Which of the crystals that contain arsenic reaches the wanted maximum zone-centre phonon frequency without LO shift

Which of 10 crystals that contain arsenic has a maximum zone-centre phonon frequency without LO shift of 346.38 cm⁻¹, within 7.00 cm⁻¹? The candidates were calculated one at a time with r2SCAN in the unnamed code to answer this. The table below lists the bulk modulus of each candidate, as known from earlier calculations.

```
candidate  structure  bulk modulus (GPa)
BaCd2As2       P-3m1               50.28
Sr2ZnAsP      Cmc2_1               49.09
Al5Sb4As         I-4               59.08
AlInAs2        P-4m2               66.42
Ga4SbAs2P       P3m1               67.89
ZnSiAs2        I-42d               76.79
Al5AsP4          I-4               87.50
Al2BiAs        P-4m2               57.82
MoSiAs        P4/nmm              168.43
ZnGeAs2        I-42d               69.89
```

The choice of candidates was guided by a trend seen earlier for crystals that contain arsenic: where the bulk modulus is higher, the maximum zone-centre phonon frequency without LO shift is mostly higher as well. Starting with MoSiAs, the calculation yields 446.76 cm⁻¹. The value is too high, which points to a crystal with a lower bulk modulus, and ZnSiAs2, whose bulk modulus is 76.79 GPa, yields 395.85 cm⁻¹. Since the result lies above the target, the next candidate has a lower bulk modulus. It is Al2BiAs, at 57.82 GPa, and it gives 349.75 cm⁻¹. This crystal meets the target within the tolerance and ends the search.